At which biaxial strain in the (001) plane does the density of Si2GeSn (P-4m2) reach 4.321 g/cm³, within 0.010 g/cm³? I answer this question with calculations using LDA in GPAW 26.7.0. The available data are limited to the settings -2, -1, 0, +1 and +2 %.

At 0 %, the starting point, the result is 4.369 g/cm³. The value so far is too high. Since stretching a crystal usually lowers its density, I move to +2 %, which gives 4.273 g/cm³. A linear estimate from the last two results places the target near +1.0 %. I therefore ran at +1 %, the closest setting available, which gives 4.320 g/cm³. The result falls within the tolerance, and three runs were enough to reach it.